Using r2SCAN+D3(BJ) in the unnamed code, I searched for the number of layers at which WSeS (P6_3mc) has a band gap of 1.091 eV, with a tolerance of 0.090 eV. The calculations were limited to the settings 1, 2, 3 and 4 layers. Any answer therefore refers to one of these values rather than to a point in between.

Starting at 4 layers gives a value of 0.000 eV.

The first run used the setting at one end of the available range, and the value it gave was too low. This meant that only the settings on one side of it were left to try, so the next run used 2 layers, which gave 1.054 eV.

This lies close enough to the target of 1.091 eV, and the search was therefore stopped after two runs.